The question is which of 14 crystals that contain sodium has a minimum direct gap within 0.20 eV of 3.97 eV. SCAN calculations in GPAW are done for one candidate at a time. The crystal structures had been relaxed with r2SCAN before these calculations. The mean atomic mass of each candidate is already known and is listed below.

\begin{tabular}{lr}
\hline
candidate & mean atomic mass (u) \\
\hline
NaTl2RhF6 (Fm-3m) & 64.9 \\
NaLiNb2O6 (R3) & 31.2 \\
Na2PtH6 (Fm-3m) & 27.5 \\
NaLaZrHfO6 (I-4) & 52.8 \\
NaNb2AgO6 (R3) & 41.3 \\
Na3InF6 (Fm-3m) & 29.8 \\
Na3GaF6 (Fm-3m) & 25.3 \\
NaAsF4 (R-3m) & 29.0 \\
Rb2NaRhF6 (Fm-3m) & 41.1 \\
K2NaRhF6 (Fm-3m) & 31.8 \\
Na3AlF6 (Fm-3m) & 21.0 \\
Na3ScF6 (Fm-3m) & 22.8 \\
NaBiF4 (R-3m) & 51.3 \\
NaSbF4 (R-3m) & 36.8 \\
\hline
\end{tabular}

For crystals that contain sodium, earlier results indicate that the minimum direct gap is mostly smaller when the mean atomic mass is higher. This rule guided the next choice. Starting with Na3ScF6, the calculated minimum direct gap is 6.52 eV. The value is above the target, and NaNb2AgO6, with a higher mean atomic mass of 41.3 u, is tried next. It gives 2.60 eV. A straight line through the last two results puts the target at a mean atomic mass of about 34.8 u. Of the crystals left, NaSbF4 comes nearest, at 36.8 u, and gives 4.05 eV. The search ends here, as this crystal fits the target. In total, three runs were made.